Finding the thickness of a film with (001) faces that gives W3Si4Ge2 (C2/m) the work function we want

We now use VASP 6.6.1 and PBEsol to find out at what thickness of a film with (001) faces the work function of W3Si4Ge2 (C2/m) comes to 4.799 eV, allowing a tolerance of 0.030 eV. Only the following settings are available for the runs: 4.5, 9, 13.5 and 18 Å.

Our first calculation is at 9 Å. The result is 4.196 eV. That is too low, and a single run cannot tell us which way to go, so we make a second run at 13.5 Å. It gives 4.161 eV. The result moved away from the target, so we turn round and try 4.5 Å, which gives 4.812 eV. This is within the tolerance, so the search ends here.